The task is to find, among 10 crystals that contain zinc, a crystal with a maximum zone-centre phonon frequency without LO shift of 683.68 cm⁻¹, to within 20.00 cm⁻¹. Each candidate is calculated separately with SevenNet-0+D3(BJ) in SevenNet. Earlier calculations give the mean nearest-neighbour distance of each candidate. The table below lists these values.

| candidate | mean nearest-neighbour distance (Å) |
|---|---|
| Mg2Zn3Cd2S7 (R3m) | 2.3816 |
| MgZnCl4 (C2/m) | 2.4677 |
| MgZnAl4O8 (F-43m) | 1.9265 |
| ZnSnN2 (P2_1/c) | 2.0374 |
| Zn5Hg2Te6S (R3m) | 2.6135 |
| MgZnO2 (Pmn2_1) | 1.9780 |
| Zn2PbO4 (spinel) | 2.1153 |
| Zn4Si3GeN8 (P1) | 1.8264 |
| Mg4ZnSnO6 (P-3m1) | 2.1372 |
| ZnHg2Se3 (C2) | 2.5182 |

A trend from earlier results guides the choice. Among crystals that contain zinc, those whose mean nearest-neighbour distance is larger mostly have a maximum zone-centre phonon frequency without LO shift that is lower.

1. We begin with MgZnO2. Its maximum zone-centre phonon frequency without LO shift comes out as 548.30 cm⁻¹.
2. The value is below the target. We therefore choose Zn4Si3GeN8, which has a smaller mean nearest-neighbour distance of 1.8264 Å, and obtain 890.84 cm⁻¹.
3. Following the straight line through the last two results leads to a mean nearest-neighbour distance near 1.9181 Å. The best match left is MgZnAl4O8, at 1.9265 Å. Its value is 747.52 cm⁻¹.

No crystal turned up this time. Taken together, the results and the search rule point to a mean nearest-neighbour distance between 1.9265 Å and 1.9780 Å. Yet every candidate still untried lies outside that interval. So the search closes here, and the best result remains that of MgZnAl4O8, with 747.52 cm⁻¹.